## Determination of the biaxial strain in the (001) plane at which YScTa2O8 (P2) attains a specified volume per atom

Calculations with SevenNet-0, carried out in SevenNet 0.13.0, were used to determine the biaxial strain in the (001) plane at which the volume per atom of YScTa2O8 (P2) equals 12.84 Å³ within 0.01 Å³. Calculations are available only at the following settings: 0, +0.5, +1 and +1.5 %.

The first run, at 0 %, gives 12.62 Å³. As stretching a crystal usually gives it more volume, and the value obtained so far was too low, the search continued with +1 %. The result was 12.76 Å³. A linear estimate from the last two results places the target near +1.57 %. The closest setting, +1.5 %, gives 12.84 Å³. The result is close enough to 12.84 Å³, so no further runs are needed. The search took three runs.